Which of 14 crystals that contain gallium has a minimum direct gap of 1.460 eV, within 0.100 eV? Calculations in GPAW with WC answer this, one candidate after another. Before these calculations, the structures were relaxed with another method. That method was PBE. We know the mean atomic mass of each candidate in advance. The table shows these values.

<table>
<tr><th>candidate</th><th>structure</th><th>mean atomic mass (u)</th></tr>
<tr><td>ScGa2B3N6</td><td>P3m1</td><td>25</td></tr>
<tr><td>Ga6AsP5</td><td>P3m1</td><td>54</td></tr>
<tr><td>GaN</td><td>zinc blende</td><td>42</td></tr>
<tr><td>LuGaO3</td><td>C2/m</td><td>59</td></tr>
<tr><td>Al2GaSbAs2</td><td>Cm</td><td>66</td></tr>
<tr><td>AlGaBP3</td><td>C222_1</td><td>33</td></tr>
<tr><td>GaPO4</td><td>P3_121</td><td>27</td></tr>
<tr><td>Ga2InP3</td><td>Cm</td><td>58</td></tr>
<tr><td>GaAlN2</td><td>P3m1</td><td>31</td></tr>
<tr><td>Lu2GaInO6</td><td>P-3m1</td><td>63</td></tr>
<tr><td>Al4Ga4P7N</td><td>Cm</td><td>39</td></tr>
<tr><td>Al6GaBN8</td><td>P-42m</td><td>22</td></tr>
<tr><td>GaP</td><td>zinc blende</td><td>50</td></tr>
<tr><td>GaAlP2</td><td>Pmc2_1</td><td>40</td></tr>
</table>

Within crystals that contain gallium, crystals with a higher mean atomic mass mostly show a smaller minimum direct gap. This comes from earlier results. It guides which candidate we try. We start with Ga6AsP5. The calculation gives 0.905 eV. The result is too low. The search moves to a lower mean atomic mass. The next candidate is GaP, at 50 u. It yields 1.530 eV. This is within the tolerance of the target. This crystal is the one we were looking for.